# Determination of the biaxial strain in the (001) plane at which Ni2CuAg3Sn2 (P-4m2) attains a specified in-plane stress

At what biaxial strain in the (001) plane does the in-plane stress of Ni2CuAg3Sn2 (P-4m2) reach 0.72 GPa, within 0.10 GPa? Calculations with SevenNet-0 in SevenNet are used to answer this. Calculations are available at the following settings only: -1.6, -0.8, +0.8 and +1.6 %.

A first run at +0.8 % gives 0.43 GPa. The last value was too low, and more stretching needs more tensile stress. Accordingly, +1.6 % is tried next and yields 0.76 GPa. That result lies within the tolerance, and the search is complete. Exactly 0.72 GPa would correspond, on interpolation between the runs, to about +1.503 %.